The volume per atom of AgW (CsCl type) was to be brought to 16.387 Å³, within 0.030 Å³, by choosing the pressure. Each run used EAM in LAMMPS. Runs were possible only at 0, 3, 6, 9 and 12 GPa.

At 0 GPa, the first run gave 16.484 Å³. It is known that pressure lowers the volume per atom. Because the current value was too high, 3 GPa was chosen next. It gave 16.313 Å³. No setting met the tolerance. The target of 16.387 Å³ lay between the results for 0 GPa and 3 GPa, two neighbouring settings, but neither result came within the tolerance. The closest was 3 GPa, at 16.313 Å³. A linear interpolation between the two results reached the target at about 1.7 GPa.